Using CP2K 2026.2 with PBE+D4, we determined which pressure brings the density of InAuTe2 (P-6m2) to 6.920 g/cm³, allowing a deviation of 0.020 g/cm³. Runs are available at 0, 0.5, 1 and 2 GPa and at no other settings.

A calculation at 1 GPa gives a value of 7.254 g/cm³. The current value is too high. As pressure raises the density, the appropriate next setting is 0.5 GPa, and this yields 6.988 g/cm³. The last step went in the right direction but not far enough, so the next run was made further on, at 0 GPa. It gives 6.880 g/cm³. Between the neighbouring settings 0 GPa and 0.5 GPa the result passes through the target of 6.920 g/cm³, but neither setting itself comes within the tolerance. The best available result is therefore that for 0 GPa, 6.880 g/cm³. On a linear interpolation, the target corresponds to about 0.19 GPa.